This entry tracks a search for the biaxial strain in the (010) plane that brings the in-plane stress of ScTi3C4 (Cmmm) to -16.054 GPa, within 1.000 GPa, using GFN1-xTB calculations in tblite. Calculations are available only at the following settings: -3, -1.5, +1.5 and +3 %.

The first run, at -1.5 %, gives -7.021 GPa. The value so far is too high. Since more stretching needs more tensile stress, the next setting to try is -3 %, which gives -15.384 GPa. This is within the tolerance of the target, so the search stops here after two runs.